The minimum direct gap of Sc2TaVO8 (I-4) as a function of biaxial strain in the (001) plane

We seek the biaxial strain in the (001) plane for which the calculated minimum direct gap of Sc2TaVO8 (I-4) equals 2.844 eV within 0.005 eV. All runs use r2SCAN in the unnamed plane-wave code. For this question, the available settings are -1.5, 0, +1.5 and +3 % only.

The search starts at 0 %. The result there is 2.878 eV.

The value is too high. To learn which way it moves, a second run is made at +1.5 %, and the result is 2.841 eV.

This agrees with the target of 2.844 eV to within the tolerance, which ends the search after two runs.

By interpolation between the runs, the exact target of 2.844 eV would lie at about +1.38 %.